# MoTeSe (single layer): finding the biaxial strain in its plane that gives the wanted film height

We look for the biaxial strain in its plane at which the film height of MoTeSe (single layer) reaches 3.523 Å, within 0.006 Å, and answer this with LDA calculations in Quantum ESPRESSO 7.5. At present the workflow accepts just the settings -2.4, -1.2, 0, +1.2 and +2.4 %.

The first run, at 0 %, gives 3.457 Å. Too low so far. To learn which way to go, we add a run at -1.2 %, which gives 3.489 Å. The last two runs define a straight line that meets the target at roughly -2.5 %. We take -2.4 %, the nearest available setting, and obtain 3.522 Å. This is within the tolerance, so the search ends.